## A crystal with a target density of states near the Fermi level among crystals that contain niobium

The aim is to find which of 14 crystals that contain niobium has a density of states near the Fermi level of 0.88 states/eV per atom, within 0.06 states/eV per atom. The density of states near the Fermi level is calculated for one candidate at a time, with PBE in SIESTA.

For each candidate, the volume per atom is available from earlier calculations. The table that follows gives these values.

| candidate | volume per atom (Å³) |
|---|---|
| NbV (CsCl type) | 15.97 |
| TiNbAl5W (P4/mmm) | 16.11 |
| Ta2NbMoP4 (Pm) | 15.92 |
| TiNbC2 (R-3m) | 10.77 |
| Nb4Al2CN (P-3m1) | 14.48 |
| Hf2NbMoN4 (P-6m2) | 11.14 |
| Ta2NbN3 (Cm) | 10.98 |
| NbW2CN2 (P-6m2) | 10.61 |
| NbWMo (Fmm2) | 16.65 |
| TiNb (CsCl type) | 17.58 |
| NbCo2 (cubic Laves) | 12.68 |
| TiTaNb2 (P4mm) | 17.91 |
| NbSi2 (I4/mmm) | 14.91 |
| NbAl4Mo (F222) | 16.19 |

The choice of candidates rests on earlier results for crystals that contain niobium. In these, the density of states near the Fermi level is mostly higher where the volume per atom is larger.

The first candidate, Nb4Al2CN, gives 0.41 states/eV per atom. Since the result is too low, NbAl4Mo is chosen next for its larger volume per atom of 16.19 Å³. It yields 0.84 states/eV per atom. The target was 0.88 states/eV per atom, and this result lies within the tolerance. This crystal is therefore the one that was sought.